Search for a target maximum zone-centre phonon frequency without LO shift among crystals that contain scandium

Calculations with PET-OMat-S in UPET 0.3.1, made for one candidate at a time, are used to identify which of 12 crystals that contain scandium has a maximum zone-centre phonon frequency without LO shift of 238.61 cm⁻¹, within 20.00 cm⁻¹. The following table lists the bulk modulus of each candidate, known from earlier calculations.

| candidate | bulk modulus (GPa) |
|---|---|
| Sc4GaN5 (I4/m) | 191.3 |
| ScAl8Co4 (I4/mmm) | 128.0 |
| Sc2HfNbAg4 (Pmm2) | 95.7 |
| ScAl2GaN4 (P4/mmm) | 213.9 |
| YSc2Al3N6 (C2/m) | 157.8 |
| Sc5As4Se (I4/m) | 83.1 |
| Mg2ScTa (Pmm2) | 69.6 |
| Sc2AgAsSe2 (I-4m2) | 48.4 |
| ScFe3B2 (P6/mmm) | 203.2 |
| ScZn3C2 (P6/mmm) | 125.3 |
| ScAlGa2N4 (Pm) | 161.5 |
| Ca4Sc2Mn2O11 (P4/mmm) | 132.7 |

Earlier results for crystals that contain scandium show that those with a higher bulk modulus mostly have a higher maximum zone-centre phonon frequency without LO shift, and this guides the choice. For the first candidate, ScAl8Co4, the maximum zone-centre phonon frequency without LO shift comes out as 415.59 cm⁻¹. Since the result exceeds the target, the next candidate is Sc5As4Se, with a lower bulk modulus of 83.1 GPa. Its result is 238.79 cm⁻¹. This crystal is therefore the one sought, and the search ends.